Searching crystals that contain gallium for a wanted elastic constant C33

The question is which of 9 crystals that contain gallium has an elastic constant C33 of 170 GPa, within 5 GPa. The elastic constant C33 is calculated for one candidate at a time with PBE+D3(BJ) in CP2K. Below, the candidates are listed with their mean nearest-neighbour distance, taken from earlier calculations.

```
candidate,structure,mean nearest-neighbour distance (Å)
GaInTe2,R3m,2.7037
GaInSb2,R3m,2.7151
GaBSbAs,R3m,2.2326
GaInO3,P6_3/mmc,2.0131
GaInSe2,P6_3mc,2.5791
GaAlP2,R3m,2.3597
Ga2SbP,P-4m2,2.4741
Al2GaSb2As,P3m1,2.5633
GaInSbAs,R3m,2.6223
```

Earlier results for crystals that contain gallium show that those with a larger mean nearest-neighbour distance mostly have a lower elastic constant C33. This guides the choice of the next candidate.

The calculation for Ga2SbP, the first candidate, gives 100 GPa.

Since the value is too low, a smaller mean nearest-neighbour distance is needed. GaAlP2 has 2.3597 Å and gives 169 GPa.

With this, the crystal that meets the target of 170 GPa is found, and the search ends.